# The volume per atom of Ir (fcc) as a function of share of Ir replaced by Ag

The goal is a volume per atom of 17.1 Å³ for Ir (fcc), with a tolerance of 0.1 Å³. We vary the share of Ir replaced by Ag and calculate each case with TPSS in VASP. The choice is restricted. Runs are possible at 0, 25, 75 and 100 %, and not at values in between.

The search begins at 0 %, and this run gives 14.3 Å³. The opening run, at one extreme of the settings, fell short of the target. Because of this, only settings on one side are left. We try 75 % next and obtain 16.2 Å³.

The change helped, yet the target is still ahead. The next run, at 100 %, yields 17.1 Å³. We are now within the tolerance, and the search is complete.